We search for the biaxial strain in the (111) plane that brings the volume per atom of MnNi2Sn (Heusler) to 14.268 Å³. The tolerance is 0.030 Å³. All runs use MACE-MPA-0 in MACE. We can run at -1.6, -0.8, 0, +0.8 and +1.6 %. No other settings are possible.

We start at -1.6 %. The result is 13.666 Å³. The value so far is too low. We know that stretching a crystal usually gives it more volume. This points to -0.8 % as the next setting. It gives 13.805 Å³. Drawing a straight line through the last two results gives about +1.86 %. The nearest setting we can use is +1.6 %. There the value is 14.281 Å³. The tolerance is met, so the search ends. It took three runs in total.

The table gives each run in the sequence in which it was done.

```
strain (%)  volume per atom (Å³)
-1.6                      13.666
-0.8                      13.805
1.6                       14.281
```